# Finding the share of Pb replaced by Al that gives Pb (fcc) a chosen mean nearest-neighbour distance

In this part I wanted to find out at which share of Pb replaced by Al the mean nearest-neighbour distance of Pb (fcc) reaches 2.83 Å, within 0.03 Å. To answer this I ran calculations with rSCAN in VASP 6.6.1. Only 0, 25, 50, 75 and 100 % could be used as settings in my runs.

At 50 %, where I began, the value came out as 3.23 Å. With the value too high and only one point so far, I needed a second run to see the trend. At 75 % I got 3.10 Å.

The value was getting closer but had not reached the target yet. I therefore tried 100 %, a bit further on, which gave 2.83 Å. That is close enough to the target of 2.83 Å, and the search ended after three runs.